Which of 13 crystals with the rock-salt structure has a transverse speed of sound of 3.8 km/s, within 0.2 km/s? We calculate the transverse speed of sound with r2SCAN in GPAW 26.7.0, one candidate at a time. Earlier calculations give the volume per atom of each candidate:

```json
[
  {"candidate": "MnS", "volume per atom (Å³)": 17.836},
  {"candidate": "NiO", "volume per atom (Å³)": 9.234},
  {"candidate": "CuBr", "volume per atom (Å³)": 19.317},
  {"candidate": "LiH", "volume per atom (Å³)": 8.127},
  {"candidate": "CsI", "volume per atom (Å³)": 59.200},
  {"candidate": "SiGe", "volume per atom (Å³)": 17.659},
  {"candidate": "LuS", "volume per atom (Å³)": 19.249},
  {"candidate": "InC", "volume per atom (Å³)": 13.700},
  {"candidate": "VC", "volume per atom (Å³)": 8.977},
  {"candidate": "YP", "volume per atom (Å³)": 22.899},
  {"candidate": "GeSn", "volume per atom (Å³)": 23.500},
  {"candidate": "PbTe", "volume per atom (Å³)": 34.687},
  {"candidate": "CdTe", "volume per atom (Å³)": 27.949}
]
```

Among crystals with the rock-salt structure, earlier results show that a larger volume per atom mostly goes with a lower transverse speed of sound. This guides the choice.

1. We start with SiGe. Its transverse speed of sound comes out as 2.7 km/s.
2. That is too low, so the next candidate has a smaller volume per atom: NiO, at 9.234 Å³. It gives 3.8 km/s.

That is within the tolerance, so this crystal is the one sought. The search stops here.